Candidates: 15 crystals with the cubic perovskite structure. Wanted: a band gap of 1.88 eV, allowing 0.20 eV. Each is calculated in turn with r2SCAN+rVV10 in the unnamed plane-wave code.

Candidates with their known mean atomic mass:

| candidate | mean atomic mass (u) |
|---|---|
| SrHfO3 | 62.8 |
| CsCdCl3 | 70.3 |
| KCdF3 | 41.7 |
| CsPbBr3 | 116.0 |
| PbTiO3 | 60.6 |
| TlMnCl3 | 73.1 |
| BaZrO3 | 55.3 |
| RbCaF3 | 36.5 |
| CsPbCl3 | 89.3 |
| SrZrO3 | 45.4 |
| KMgF3 | 24.1 |
| RbMnF3 | 39.5 |
| CsPbI3 | 144.2 |
| KZnF3 | 32.3 |
| CsPbF3 | 79.4 |

For crystals with the cubic perovskite structure, a higher mean atomic mass has mostly gone with a smaller band gap in earlier results. This guides the choice here.

Began with CsCdCl3 and got 2.51 eV. Too high, so next a crystal with a higher mean atomic mass: CsPbF3 (mean atomic mass 79.4 u), which gives 3.04 eV. CsPbF3 breaks the rule of thumb, moving away from the target. So the mean atomic mass does not settle the matter by itself. Carrying on. Going to a higher mean atomic mass because the value is too high: CsPbCl3, mean atomic mass 89.3 u, result 2.31 eV. Since the last result is too high, tried CsPbBr3 (a higher mean atomic mass, 116.0 u) and got 1.88 eV. This crystal meets the target of 1.88 eV. Search ended after four runs.